At which pressure does the band gap of AlGaAu2S4 (I-4) reach 1.40 eV, within 0.01 eV? This is answered by calculations with HSE06@PBE in GPAW. The structures used here come from an earlier relaxation with PBE. The admissible settings are 0, 1.5, 3, 4.5 and 6 GPa, and no values between them are computed.

A first calculation at 0 GPa gives 1.19 eV. Since the first run sat at the end of the available range and fell short of the target, the remaining candidates all lie on one side. 1.5 GPa is taken next and yields 1.27 eV. The last two results, joined by a straight line, meet the target at about 3.9 GPa. At 4.5 GPa, the available setting closest to this, the result is 1.40 eV. The result lies within the tolerance of the target value, and the search stops after three runs.